The task is to find a crystal with a density of 3.8 g/cm³, within 0.1 g/cm³, among 15 crystals of space group I-4. Calculations run one by one with PBE in VASP. Known mean atomic mass of each candidate:

```
candidate   mean atomic mass (u)
HfWS4                      81.76
Hf2SiGeO8                  48.81
GaTlCu2S4                  66.18
GaCuBSe4                   65.71
ZnGa2Se4                   74.39
TiZnCu2S4                  46.07
Li2CuS2                    28.31
Mg4NbAlO8                  24.65
MgCu2SnTe4                 97.56
ZnCdGe2As4                 77.84
ZrZnCu2S4                  51.49
SiSnS4                     45.84
Cu2ZnSnS4                  54.93
NaAlSi2N4                  20.27
In2HgSe4                  106.59
```

Among crystals of space group I-4, a higher mean atomic mass mostly goes with a higher density. This is known from earlier results. The search uses it to pick candidates.

1. Candidate 1 is GaTlCu2S4. The calculated density is 5.2 g/cm³.
2. That is too high. Next comes a crystal with a lower mean atomic mass: TiZnCu2S4, at 46.07 u. It gives 4.0 g/cm³.
3. The two latest results on a straight line point to a mean atomic mass near 42.72 u. Of the remaining crystals, SiSnS4 is closest, with 45.84 u. It gives 2.9 g/cm³.

End of search. The mean atomic mass of the wanted crystal should be between 45.84 u and 46.07 u. That estimate rests on the results and on the search rule. No untried candidate falls in this range. The closest result came from TiZnCu2S4: 4.0 g/cm³. Total: three runs.